The question is at which strain along [100] under uniaxial stress the transverse strain of AlCuCl4 (P2/m) reaches 0.070 %, within 0.010 %. I answer it with PBE+D3(BJ) calculations in VASP 6.6.1. I can run the calculations at -2.4, -1.2, +1.2 and +2.4 % and at no other settings.

At -2.4 %, the first run comes out at 0.126 %. At this point the result is too high, and a crystal that is stretched in one direction usually shrinks across it. That points to +1.2 %, and the run there gives -0.054 %. A straight line through the last two results points to about -1.3 %. I run -1.2 %, the closest setting available, and it gives 0.064 %. This meets the target 0.070 % within the tolerance, so no further runs are needed.